The strain along [0001] under uniaxial stress needed for a set mean nearest-neighbour distance of GePb2C (R3m)

Goal: the strain along [0001] under uniaxial stress at which GePb2C (R3m) has a mean nearest-neighbour distance of 2.4331 Å, within 0.0007 Å. Calculations with r2SCAN in VASP 6.6.1. The settings are limited to -1.5, -0.75, 0, +0.75 and +1.5 %.

Start at −1.5 %, giving 2.4194 Å. The value is too low. Since stretching a crystal usually moves its atoms apart, the next setting is −0.75 %, which gives 2.4227 Å. The last two points, joined by a straight line, give about +1.61 %. Closest available is +1.5 %, giving 2.4330 Å. This lies within tolerance. No further runs are needed.